## Selection of a crystal from crystals that contain scandium by its elastic constant C44

Sought: a crystal among 9 crystals that contain scandium whose elastic constant C44 is 53 GPa, within 5 GPa. The elastic constant C44 is obtained with PET-MAD-S 1.6 in UPET 0.3.1, for one candidate at a time.

For each candidate, the formation energy had already been calculated. These values are collected in the table below.

```
candidate         formation energy (eV/atom)
ScVN2 (R-3m)                         -1.7164
ScTiIr4 (F-43m)                      -0.6368
Lu2ScGa9 (P-3m1)                     -0.5196
ScV2N2Cl (P-6m2)                     -1.2841
Sc3InC (Pm-3m)                       -0.8403
Sc2AlGaN4 (R3m)                      -1.4891
Lu2ScTl9 (P-3m1)                     -0.1834
ScCuTe2 (I-42d)                      -0.7605
ScAgS2 (I-42d)                       -1.3160
```

Among crystals that contain scandium, a higher formation energy has mostly been found together with a lower elastic constant C44 in earlier results, and the selection was guided accordingly.

The calculation for the first candidate, ScVN2, yields 181 GPa.

Since the value is too high, a candidate with a higher formation energy is chosen. ScTiIr4 (-0.6368 eV/atom) gives 109 GPa.

With the result too high, Lu2ScTl9 is taken next, as its formation energy of -0.1834 eV/atom is higher. It gives 9 GPa.

A straight line through the last two results puts the target at a formation energy of about -0.3829 eV/atom. Of the remaining candidates, Lu2ScGa9 comes closest (-0.5196 eV/atom), and it gives 53 GPa.

The target of 53 GPa is matched within the tolerance by this crystal, and the search was closed after four runs.